# Target ionisation energy among films with (001) faces

This page records a search among 8 films with (001) faces for an ionisation energy of 6.6 eV, with a tolerance of 0.1 eV. Each candidate is calculated in turn with PBEsol in the unnamed code. We already have the mean nearest-neighbour distances of all the candidates from earlier work:

```
candidate        crystal structure                    film  mean nearest-neighbour distance (Å)
GdScO3(001)                   Pnma                  10.9 Å                               2.0922
Rh4As3PTe4(001)                  –  12 Å, P at the surface                               2.4493
InSb(001)                     Pa-3                   7.9 Å                               2.7933
BaO(001)                 rock salt                   8.2 Å                               2.6565
Li9Bi2Sb(001)                 Immm                   7.0 Å                               2.7247
LiBr(001)                rock salt                  16.2 Å                               2.6453
TiO2(001)                     Pnma                  13.5 Å                               1.8311
CdO(001)                  P4_2/mnm                   3.6 Å                               2.0383
```

Previous results for films with (001) faces point to a trend: a larger mean nearest-neighbour distance mostly comes with a lower ionisation energy. The search follows this trend. For Rh4As3PTe4(001), the first candidate, the calculated ionisation energy is 4.8 eV. The value falls short of the target, which points to a smaller mean nearest-neighbour distance. The next candidate is TiO2(001), with 1.8311 Å, giving 6.6 eV. That makes this the crystal we were after, and the search is complete.